Adjusting pressure to set the melting point of PbS (rock salt)

This search determines the pressure that brings the melting point of PbS (rock salt) to 1611 K, within 4 K. Calculations use PBEsol and are performed in Quantum ESPRESSO. Melting was simulated with a machine-learned potential, and the result corrected to PBEsol. Runs are available only at the following settings: 0, 2, 4 and 8 GPa.

The initial calculation at 0 GPa yields 1330 K. Run 1 was made at an extreme setting, and its result was too low. The search therefore continues on one side only, with 4 GPa. Result: 1609 K. This meets the target within the tolerance, which concludes the search.